The task is to find the biaxial strain in the (001) plane at which W2Se3S (P2/m) has a density of 8.800 g/cm³, within 0.020 g/cm³. The runs use MACE-MPA-0+D3(BJ) in MACE 0.3.16. The set of possible settings is fixed. It consists of -1, 0, +1 and +2 %.

First run: 0 %, giving 8.931 g/cm³.

Because stretching a crystal usually lowers its density and the current value is too high, the next setting to try is +1 %. This yields 8.786 g/cm³.

The target was 8.800 g/cm³. This result is within the tolerance, so the search ends.